**Search over share of Sn replaced by Zr for a chosen band gap of SnO2 (C2/m)**

Calculations with HSE06 in the unnamed code were used to find at which share of Sn replaced by Zr the band gap of SnO2 (C2/m) came to 5.82 eV, within 0.10 eV. At no setting other than 0, 25, 50, 75 and 100 % was a run possible.

A first calculation at 75 % yielded 5.54 eV. The result fell short of the target, but one run alone did not indicate the direction. A second run at 50 % gave 5.16 eV. A linear estimate from the last two runs gave about 93 %, and the calculation was therefore made at 100 %, the nearest setting, yielding 6.08 eV. Neither 75 % nor 100 % gave a result within the tolerance, although the two settings were neighbours and their results enclosed the target of 5.82 eV. Of the two, 100 % was closer, with 6.08 eV. The target would have been reached at about 88 % on a straight line between them.